We search 8 point defects in crystals that contain tellurium for a change in volume per atom of -2.43 %, within 0.20 %, calculating one candidate at a time with r2SCAN+D3(BJ)-ATM in the unnamed code.

Earlier calculations give the distance to the site's neighbours of each candidate:

| candidate | crystal structure | defect | mean distance to neighbours (Å) |
|---|---|---|---|
| BeTe | zinc blende | Sn-doped, cell of 54 atoms | 2.50 |
| As2Te3 | R-3m | Br-doped, cell of 35 atoms | 3.14 |
| GeBiTe3 | P-31m | P-doped, cell of 30 atoms | 2.30 |
| Zn5Te4Se | R3m | Hg-doped, cell of 40 atoms | 2.77 |
| Zn3Cd2Te2S3 | R3m | Sb-doped, cell of 40 atoms | 2.62 |
| ZrHfTe2Se2 | P3m1 | 25% Bi | 3.15 |
| Al2CuAgTe4 | I-42m | Ge-doped, cell of 32 atoms | 2.76 |
| Zn6TeSe3S2 | P2 | N-doped, cell of 24 atoms | 1.98 |

Earlier results for point defects in crystals that contain tellurium show that those with a larger distance to the site's neighbours mostly have a larger change in volume per atom. This guides the choice among the candidates.

For Hg-doped Zn5Te4Se, calculated first, the result is 1.13 %. The result is above the target. We turn to N-doped Zn6TeSe3S2, whose distance to the site's neighbours is smaller at 1.98 Å, and obtain -5.29 %. Based on a straight line through the last two values, the target lies at a distance to the site's neighbours of approximately 2.33 Å. The closest candidate not yet calculated is P-doped GeBiTe3, at 2.30 Å, and its result is -3.28 %. A straight line through the last two results puts the target at a distance to the site's neighbours of about 2.44 Å. Of the remaining candidates, Sn-doped BeTe comes nearest, with 2.50 Å, and it gives 0.08 %. No crystal meeting the condition was found in four runs. Taken together with the guiding rule, the results narrow the wanted distance to the site's neighbours to the interval between 2.30 Å and 2.50 Å. The untried candidates all lie outside it, so the search ends. The closest value obtained was -3.28 %, for P-doped GeBiTe3.